Of 14 crystals of space group P-4m2 that contain carbon, we looked for one with an elastic constant C33 of 121.69 GPa to within 10.00 GPa, calculating the elastic constant C33 with PBEsol in VASP for one candidate at a time.

The volume per atom of each candidate was known from earlier calculations:

```
candidate	volume per atom (Å³)
Al2CO	11.1
MgScInC2	15.9
GePb2C	24.7
Si7C	17.3
NbSi3C4	11.3
WSiC2	11.7
GePbC2	14.7
SiGe2C	16.3
TiSi3C4	11.0
SiC3	7.9
NbSiC2	12.2
HfTaC2	14.6
GeSn2C	21.6
TiVC2	11.9
```

In earlier results for crystals of space group P-4m2 that contain carbon, the elastic constant C33 was mostly lower when the volume per atom was larger. The candidates were chosen with this in mind.

First, Al2CO was calculated and gave 160.19 GPa. Too high: the next choice was NbSiC2, whose volume per atom was larger at 12.2 Å³. The result was 317.98 GPa. For NbSiC2, the value went the wrong way, which showed that the volume per atom was not the only factor. We carried on. Since the result was too high, we chose Si7C, with a larger volume per atom of 17.3 Å³. It gave 183.20 GPa. The linear estimate pointed to a volume per atom of about 19.6 Å³. Among the remaining candidates, GeSn2C was nearest with 21.6 Å³, and it gave 120.12 GPa. This was the crystal the search had been looking for, found after four runs.